# Screening crystals of space group P4/mmm for a wanted minimum direct gap

Goal: find, among 15 crystals of space group P4/mmm, a crystal whose minimum direct gap is 2.934 eV give or take 0.090 eV. Method: WC, code: GPAW 26.7.0, one crystal per run. The atomic positions and cell shapes used here were obtained earlier with PBE.

Each candidate's mean atomic mass is known in advance and given below.

```
candidate  mean atomic mass (u)
Sr2NbAlO6                    39
ZrSnPb2O6                    72
HfTiPb2O6                    74
Pb2SeS                      131
BaHfAl2O6                    47
LaGa2BiO6                    58
LiInBr2                      70
BaSrZr2O6                    50
CaMgF4                       23
HfAl2PbO6                    54
LiTlBr2                      93
LaYAl2O6                     38
TiSnPb2O6                    68
ZrHfPb2O6                    78
LaAl2BiO6                    50
```

For crystals of space group P4/mmm, earlier results show a minimum direct gap that is mostly smaller where the mean atomic mass is higher. We let this guide which candidate to try. The first candidate is ZrSnPb2O6. Its minimum direct gap comes out as 2.270 eV. To bring the value up we choose a lower mean atomic mass: LaGa2BiO6 has 58 u and gives 2.673 eV. Since we fell short, we look for a lower mean atomic mass. HfAl2PbO6, at 54 u, gives 2.913 eV. This is close enough to the target of 2.934 eV, and the search ends with this crystal after three runs.